### Identifying a crystal of suitable work function among films with (0001) faces

The task is to identify which of 14 films with (0001) faces reaches a work function of 5.107 eV within 0.070 eV. Calculations with PBEsol in VASP treat one candidate at a time.

The following table reports the mean nearest-neighbour distance of each candidate from earlier calculations.

```
candidate	crystal structure	film	mean nearest-neighbour distance (Å)
GaIn2Ni2(0001)	–	10 Å, Ga at the surface	2.5225
LiSc(0001)	–	10 Å, Sc at the surface	3.0527
Mg3Au(0001)	P6_3/mmc	17.0 Å	2.7388
Cu6SnSb(0001)	–	8 Å, Sb at the surface	2.5886
Li3Ag(0001)	P6_3/mmc	9.3 Å	2.7308
Cu(0001)	–	10 Å, Cu at the surface	2.5171
Mo2As2O(0001)	R-3m	12.6 Å	2.0976
La(0001)	P6_3/mmc	20.5 Å	3.5436
CdAg3(0001)	P6_3/mmc	9.6 Å	2.8797
AgAuPd(0001)	–	14 Å, Pd at the surface	2.7974
TlMo3Te3(0001)	P6_3/m	4.6 Å	2.7423
Co(0001)	P6_3/mmc	4.0 Å	2.3569
SnSb(0001)	–	7 Å, Sn at the surface	2.8787
Mn3Sn(0001)	P6_3/mmc	6.4 Å	2.5306
```

Within films with (0001) faces, earlier results link a larger mean nearest-neighbour distance to a smaller value of work function in most cases. The candidates are chosen accordingly.

The search starts with Mn3Sn(0001), whose work function comes out as 4.535 eV. Too low a value calls for a smaller mean nearest-neighbour distance, so Co(0001) (2.3569 Å) follows. It gives 5.111 eV. This is the crystal that was looked for, and the search ends.